The task is to find the share of Zn replaced by Cd at which MgZn2O3 (P3m1) has a volume per atom of 13.830 Å³. A deviation of 0.100 Å³ is allowed. Each run is a calculation with PBEsol, done in the unnamed plane-wave code. Only the following settings can be computed: 0, 25, 50, 75 and 100 %.

The first run is at 50 %. It gives 13.137 Å³.

Too low. With one point we cannot tell which way to move. So we try 25 %. The result is 12.467 Å³.

The last two runs define a straight line. On it, the target lies at roughly 76 %. The closest setting we can use is 75 %, which gives 13.860 Å³.

This value is close enough to the target of 13.830 Å³. The search stops here.

The table below lists all runs described above, in the order in which they were made.

| share replaced (%) | volume per atom (Å³) |
|---|---|
| 50 | 13.137 |
| 25 | 12.467 |
| 75 | 13.860 |